We seek the biaxial strain in its plane at which MoTeS (single layer) has a mean nearest-neighbour distance of 2.5054 Å, within 0.0020 Å. The calculations use PBEsol in GPAW. Only the following settings can be computed: -1.5, 0, +1.5 and +3 %.

The search begins at −1.5 %. This gives 2.4954 Å. The value so far is too low. We know that stretching a crystal usually moves its atoms apart. The next setting is therefore 0 %. It gives 2.5050 Å. The target of 2.5054 Å is met within the tolerance. The search stops here.